A search of crystals of space group P-6m2 for a chosen maximum zone-centre phonon frequency without LO shift

The aim is to identify, among 8 crystals of space group P-6m2, a crystal with a maximum zone-centre phonon frequency without LO shift of 352.3 cm⁻¹ within 8.0 cm⁻¹, calculating the maximum zone-centre phonon frequency without LO shift of one candidate after another with PBE in SIESTA.

Earlier calculations give the volume per atom of each candidate, as listed in the table below.

| candidate | volume per atom (Å³) |
|---|---|
| BaLiBi | 34.23 |
| CaZnO2 | 14.31 |
| TiNb2N3 | 10.62 |
| Y2MgS4 | 28.30 |
| Y2MgSe4 | 32.43 |
| LiIr6P4 | 14.31 |
| Y2MgTe4 | 40.49 |
| LiNi6P4 | 11.96 |

Among crystals of space group P-6m2, a larger volume per atom has generally gone together with a lower maximum zone-centre phonon frequency without LO shift in earlier results, which helps to decide which candidate to try.

The search opens with Y2MgS4, for which the result is 436.2 cm⁻¹. The value is too high, which points to a larger volume per atom. The next choice, BaLiBi at 34.23 Å³, yields 347.5 cm⁻¹. The result lies within the allowed deviation from the target, and this crystal ends the search.